Which of 10 crystals that contain niobium had a density of 9.30 g/cm³, within 0.20 g/cm³? The density was calculated for one candidate at a time with PET-MAD-S 1.6 in UPET 0.3.1. Before the search, the mean atomic mass was on hand for all candidates:

\begin{tabular}{lrr}
\hline
candidate & structure & mean atomic mass (u) \\
\hline
Ta5NbN6 & Cm & 90 \\
TaNb6P7 & R-3m & 68 \\
HfNb2Pb3O9 & Cmmm & 75 \\
Nb2AsP & Cm & 73 \\
Ta5NbC6 & Pmmm & 89 \\
NbMoN2 & P4/mmm & 54 \\
Nb2SeS & P-6m2 & 74 \\
Ta4NbC5 & P-6m2 & 88 \\
Ta2NbC3 & R32 & 82 \\
Nb2VN3 & P-6m2 & 46 \\
\hline
\end{tabular}

Among crystals that contain niobium, a higher mean atomic mass had mostly gone together with a higher density in earlier results. The search made use of this.

1. First came NbMoN2, and its density turned out to be 8.58 g/cm³.
2. Too low, and the search moved to a higher mean atomic mass, choosing TaNb6P7 (68 u), which gave 6.88 g/cm³.
3. TaNb6P7 went against the rule of thumb and moved the result away from the target. Other factors besides the mean atomic mass were at work, and the search continued. Since the value was below the target, Ta2NbC3 was tried next, with a higher mean atomic mass of 82 u. The result was 11.69 g/cm³.
4. A linear estimate from the last two results pointed to a mean atomic mass of roughly 75 u. The closest candidate left was HfNb2Pb3O9 (75 u), which gave 9.23 g/cm³.

This crystal met the target, and the search ended there.